## Identifying which of the crystals that contain nitrogen meets a set band gap

Calculations with r2SCAN in GPAW were run on one candidate at a time to find which of 9 crystals that contain nitrogen had a band gap of 3.093 eV, within 0.100 eV.

Each candidate is listed below with its mean atomic mass, which was known before the search.

```
candidate   structure  mean atomic mass (u)
Al4PN3             Cm                    23
HfVMo2N4         Pmm2                    60
Si3Ge2SnN8         Pm                    33
Zr2Hf2CN3        P3m1                    74
RbCaScN2        P-4m2                    40
HfTa5N6         P-62m                    97
Si3Ge3N8           C2                    30
In6PN5           P3m1                    66
ScAl2InN4        P3m1                    34
```

In earlier results for crystals that contain nitrogen, a smaller band gap was mostly found where the mean atomic mass was higher. This trend guided the search.

Si3Ge3N8 was calculated first and gave 3.531 eV. To bring the value down toward the target, RbCaScN2 was taken next for its higher mean atomic mass of 40 u. The result was 1.450 eV. The last two results, joined by a straight line, suggested a mean atomic mass of about 32 u. The next run was therefore for Si3Ge2SnN8, at 33 u, and gave 3.116 eV. This crystal met the tolerance, and the search ended with it. In total, three runs were made.